This section searches for the strain along [0001] under uniaxial stress that brings the band gap of InAlN2 (P3m1) to 0.82 eV, to within 0.02 eV, using PBE+D3(BJ) calculations in VASP 6.6.1. The choice is limited to -3, -1.5, 0, +1.5 and +3 %, since these are the only settings at which runs can be made.

The first run, at 0 %, gives 0.63 eV. The value is below the target, and a single run does not show which way to go. A second run at +3 % gives 0.38 eV. That step was in the wrong direction. The next run is at -1.5 %, on the opposite side, and yields 0.73 eV. The last two results, joined by a straight line, reach the target at about -2.7 %. A run at -3 %, the nearest setting, gives 0.82 eV. The target, 0.82 eV, is reached within the tolerance, so the search ends.